A wanted Fermi velocity among crystals that contain iridium

Task: among 11 crystals that contain iridium, find one with a Fermi velocity of 6.1 ×10⁵ m/s, within 0.2 ×10⁵ m/s. The Fermi velocity is calculated one candidate at a time with PBE in GPAW. For each candidate, earlier calculations have already given the volume per atom:

| candidate | structure | volume per atom (Å³) |
|---|---|---|
| AlCo2Ir | P4/mmm | 12.31 |
| CuAgIrRu | P3m1 | 14.60 |
| Al2RhIr | P4/mmm | 13.69 |
| Ir2P | antifluorite | 14.54 |
| Ir3W | Cu3Au type | 14.72 |
| Al2PtIr | P4/mmm | 14.32 |
| CuAgIrMo | P3m1 | 15.16 |
| IrSn2 | fluorite | 22.08 |
| Co2NiIr | P3m1 | 12.15 |
| LiAl2Ir | Heusler | 13.84 |
| CuIr | WC type | 13.55 |

For crystals that contain iridium, a larger volume per atom has mostly come with a higher Fermi velocity in earlier results, and the choice uses this.

1. First up: Co2NiIr. Result: 2.6 ×10⁵ m/s.
2. Below target, so CuAgIrMo is chosen for its larger volume per atom of 15.16 Å³. It yields 5.7 ×10⁵ m/s.
3. The last result is below the target, so the search moves to a larger volume per atom. IrSn2, with 22.08 Å³, gives 7.3 ×10⁵ m/s.

No match was found. Given the rule that guided the search and the values found so far, the volume per atom of the wanted crystal should fall between 15.16 Å³ and 22.08 Å³. Every untried candidate lies outside that range. The nearest value came from CuAgIrMo, at 5.7 ×10⁵ m/s.